# Search for a chosen change in volume per atom among point defects in crystals that contain silver

Calculations with GFN1-xTB in tblite search 12 point defects in crystals that contain silver for a change in volume per atom of 0.95 %, within 0.09 %. One candidate is calculated at a time.

Earlier calculations provide the distance to the site's neighbours of all candidates. They are collected in the table below.

| candidate | crystal structure | defect | mean distance to neighbours (Å) |
|---|---|---|---|
| Ag2BrCl | R-3m | 12.5% Zn, −1.5% biaxial strain in the (0001) plane | 2.8944 |
| Ag3Br2Cl | P-3m1 | Zn-doped, cell of 24 atoms | 2.8978 |
| Cu5AgI6 | Pm | 16.7% Te | 2.5853 |
| MgAg6Cl8 | Fm-3m | S-doped, cell of 30 atoms | 2.6130 |
| AgBr | wurtzite | Cl-doped, cell of 48 atoms | 2.6439 |
| AgCl | rock salt | Br-doped, cell of 32 atoms | 2.8819 |
| CuAg3Cl4 | P-43m | Zn-doped, cell of 32 atoms | 2.2951 |
| Ag | fcc | Zn-doped, cell of 27 atoms | 3.0054 |
| AgI | I4/mmm | Te-doped, −0.8% biaxial strain in the (001) plane, cell of 32 atoms | 2.8292 |
| CuAgHgI4 | P222 | Sb-doped, cell of 28 atoms | 2.9154 |
| Ag4Br3Cl | Pm-3m | Zn-doped, cell of 32 atoms | 2.9314 |
| ZnAg2I4 | Pmn2_1 | Hg-doped, cell of 28 atoms | 2.8054 |

Earlier results for point defects in crystals that contain silver show that those with a larger distance to the site's neighbours mostly have a larger change in volume per atom. This trend guided the choice of candidates.

1. Te-doped AgI is calculated first. Its change in volume per atom comes out as 0.30 %.
2. The result is below the target. So the next candidate has a larger distance to the site's neighbours: Zn-doped Ag4Br3Cl, at 2.9314 Å. It gives 0.17 %.
3. The result for Zn-doped Ag4Br3Cl goes against the rule of thumb. It lies further from the target. Factors other than the distance to the site's neighbours matter as well. The search goes on. To raise the result, the search moves to a larger distance to the site's neighbours: Zn-doped Ag, with 3.0054 Å, gives 1.02 %.

With 1.02 %, Zn-doped Ag meets the target. The search ends here.